Results of the Young's modulus search over crystals that contain tin

Which of the 16 crystals that contain tin has a Young's modulus of 219.83 GPa, give or take 8.00 GPa? I checked one candidate at a time with MACE-MPA-0 calculations in MACE.

I have listed the volume per atom for every candidate below, as known from earlier calculations.

```
candidate    structure  volume per atom (Å³)
Ca12SiSn3O4      Im-3m                 22.76
Cu2GeSnO4        P-3m1                 13.74
CuAu3Sn4          C2/m                 22.75
SnPb3Se4          Cmmm                 29.59
TiSnO3            Imma                 12.39
Sc2Sn2O7         Fd-3m                 12.10
MgSnTeS         P4/mmm                 26.04
Mg2SiSnP4           C2                 23.11
In3Sn           I4/mmm                 27.31
SiGe2SnO8         P2/m                  9.99
CuPdSn          I4/mmm                 17.20
MnNi6Sn         P4/mmm                 12.09
Ni3AuSn2         P-3m1                 15.16
SnO2          P4_2/mnm                 12.53
SnPb2SeS2         P3m1                 27.49
GeSn2N4         P2_1/m                 15.52
```

The guide here was a trend from earlier results for crystals that contain tin, in which a larger volume per atom mostly comes with a lower Young's modulus.

1. Starting with SiGe2SnO8, I got a Young's modulus of 312.12 GPa.
2. Too high, so I picked CuPdSn, whose volume per atom of 17.20 Å³ is larger. Its result was 81.44 GPa.
3. Going by a straight line through the last two results, a volume per atom of about 12.87 Å³ should hit the target. That made SnO2, with 12.53 Å³, the next choice, and it gave 218.21 GPa.

The target is met by SnO2, with 218.21 GPa, and the search needed three runs.